The question is at which biaxial strain in the (010) plane the mean nearest-neighbour distance of Al2GaInO6 (Cm) comes to 1.875 Å, within 0.001 Å. It was answered by calculations with PBEsol using the unnamed code. No settings other than -0.8, 0, +0.8 and +1.6 % can be used in the calculations.

The first run, at 0 %, gave 1.879 Å.

The result up to this point was too high. This, together with the fact that stretching a crystal usually moves its atoms apart, led to -0.8 % being calculated next, and 1.872 Å was obtained.

Between -0.8 % and 0 %, two neighbouring settings, the target of 1.875 Å is passed, but neither result lies within the tolerance. The nearer one belongs to -0.8 % and amounts to 1.872 Å. On a straight line between the two, the target would be reached at about -0.46 %.